Using PET-OMAD-S+D3(BJ) in UPET 0.3.1, we determined the pressure required for the volume per atom of Zr3HfO8 (P4/mmm) to equal 10.54 Å³ within 0.01 Å³. Runs are available at 0, 1.5, 3, 4.5 and 6 GPa and at no other settings.

We began at 4.5 GPa, which yielded 10.42 Å³. The current result was too low, and given that pressure lowers the volume per atom, the appropriate next setting was 1.5 GPa. This run returned 10.53 Å³. With this value inside the tolerance, the search was concluded.